Biaxial strain in the (0001) plane as a route to a target density in Ti2TaCo8W (R3m)

For Ti2TaCo8W (R3m), the aim is a density of 10.258 g/cm³, within 0.020 g/cm³, and the biaxial strain in the (0001) plane needed for it is sought through calculations with SevenNet-0 in SevenNet. Runs could be performed at -1, 0, +1 and +2 % and at no other settings.

The first run, at 0 %, gives 10.456 g/cm³. Here the value was too high, and stretching a crystal usually lowers its density. The next setting chosen on that basis was +2 %, giving 10.258 g/cm³. That result is within the tolerance, and no further runs were needed.